**Matching a set volume per atom within crystals that contain molybdenum**

We look among 13 crystals that contain molybdenum for one whose volume per atom is 12.06 Å³, to within 0.30 Å³. Each candidate is calculated separately with PBE in VASP.

For each candidate we already have the mean atomic mass:

| candidate | structure | mean atomic mass (u) |
|---|---|---|
| MoN | wurtzite | 55 |
| W2Mo | Cmmm | 155 |
| TiMoC | P3m1 | 52 |
| NiMo4P | P4/mcc | 79 |
| HfMo2N3 | Cm | 69 |
| TiMo | P2_1/m | 72 |
| MoSi2 | P6_422 | 51 |
| MoSiO4 | Cmmm | 31 |
| W5Mo2 | Fmmm | 159 |
| NbMo4 | I4/mmm | 95 |
| MoO2 | fluorite | 43 |
| HfMoP2 | P-3m1 | 84 |
| Ti2Cr2MoN5 | R3m | 37 |

In earlier results for crystals that contain molybdenum, mean atomic mass and volume per atom mostly rise together: a higher mean atomic mass, a larger volume per atom. That tells us where to look. The first crystal calculated is W2Mo. Result: 16.05 Å³. Too high, so we go to a lower mean atomic mass: NbMo4 (95 u), which gives 16.58 Å³. The rule of thumb fails for NbMo4: its result moves away from the target. The mean atomic mass is not the whole story, and we keep going. Since that is too high, we pick a crystal with a lower mean atomic mass, namely MoSiO4 at 31 u. It gives 9.58 Å³. On a straight line through the last two points, the target needs a mean atomic mass of roughly 54 u. Nearest among those left: MoN, at 55 u. It gives 11.86 Å³. That matches the target of 12.06 Å³, so this crystal is the one, found after four runs.